This experiment determines, with G0W0@PBE in VASP, the pressure at which Li2Te (antifluorite) has a minimum direct gap within 0.030 eV of 4.822 eV. The crystal structures had been relaxed beforehand with PBEsol. Calculations can be carried out at the following settings only: 0, 1.5, 3 and 4.5 GPa.

Run 1, at 0 GPa, gives 4.616 eV. Since the result at the extreme setting was already too low, the search continues on the one remaining side with 3 GPa, which gives 5.000 eV. A straight line through the last two runs reaches the target at about 1.6 GPa. The nearest available setting is 1.5 GPa, which gives 4.820 eV. The result agrees with the target of 4.822 eV to within the tolerance, so the search is complete after three runs.